Here the search runs over crystals, not settings: 11 crystals of space group R3m, each calculated in turn with HSE06@PBE in GPAW, until one has a minimum direct gap of 2.1 eV within 0.1 eV. The crystal structures were relaxed beforehand with another method, PBEsol. For guidance we use the mean atomic mass, which is known for all candidates:

```
candidate   mean atomic mass (u)
Cs2ZrI3Cl3                 93.79
LaInTeSe                  115.08
Na2Li2TeO                  33.91
In2O3                      55.53
RbIO3                      52.07
BaSrAsI                   106.69
Ga2O3                      37.49
Si2GeN4                    26.40
Al2O3                      20.39
BaSrNCl                    68.60
GeSn3Te4                  117.39
```

Earlier results for crystals of space group R3m show that those with a higher mean atomic mass mostly have a smaller minimum direct gap. We use this to guide the choice.

The calculation for GeSn3Te4, the first candidate, gives 0.2 eV. The result is below the target, so we move to a lower mean atomic mass. The crystal BaSrNCl, at 68.60 u, gives 2.6 eV. Too high. We pick a crystal with a higher mean atomic mass, Cs2ZrI3Cl3 (93.79 u), and get 3.3 eV. Cs2ZrI3Cl3 does not follow the rule of thumb, since its result is further from the target. So mean atomic mass is only a rough guide, and the search continues. Since the value is too high, the next candidate has a higher mean atomic mass: LaInTeSe with 115.08 u, giving 1.9 eV. Fitting a straight line to the last two points suggests a mean atomic mass of about 112.04 u. The candidate closest to that is BaSrAsI (106.69 u): 2.0 eV. So this is the crystal we wanted, found after five runs.